**Finding the biaxial strain in the (001) plane that gives MgF2 (rutile) its desired volume per atom**

Calculations with PW91, performed in GPAW, are used to locate the biaxial strain in the (001) plane at which MgF2 (rutile) has a volume per atom of 11.38 Å³, within 0.03 Å³. Within this study, a crystal can be computed at -2, -1, 0, +1 and +2 % only.

An initial run is made at -2 %, and it gives 10.92 Å³.

It is well established that stretching a crystal usually gives it more volume. As the current result was too low, the setting 0 % was the sensible next choice, and it returned 11.21 Å³.

A straight line through the last two runs reaches the target at about +1.2 %. The nearest available setting is +1 %, which gives 11.37 Å³.

That meets the target: at +1 %, the value is 11.37 Å³, and the search ends after three runs.